Which biaxial strain in the (010) plane gives W3MoSe8 (Imm2) a minimum direct gap of 1.118 eV, within 0.009 eV? We address this with PBE+D3(BJ) calculations in VASP. Calculations are available only at -2, -1, 0, +1 and +2 %.

The initial setting is 0 %. It yields 1.179 eV. This is above the target. We probe a second setting, +2 %, to find the trend. The result is 1.237 eV. A linear estimate places the target near -2.1 %. The closest available setting is -2 %. The run gives 1.065 eV. A linear estimate from the last two runs points to about -0.8 %. We run the closest available setting, -1 %. This yields 1.124 eV. The search is complete after four runs, as this result lies within the tolerance.